The aim was an effective hole mass of 0.81 mₑ for MoSeS (R3m), within 0.01 mₑ, by varying the strain along [11-20] under uniaxial stress. Calculations used PBE+D3(BJ) in VASP. Only -2, -1, 0, +1 and +2 % are available as settings for the runs.

Starting at 0 %, we obtain 0.77 mₑ.

The value is too low, and one run does not show which way to go. A run at -1 % gives 0.79 mₑ.

A straight line through the last two runs points to about -2.0 %. The run at -2 %, the nearest setting, gives 0.81 mₑ.

The search stops here, since the result matches 0.81 mₑ within the tolerance.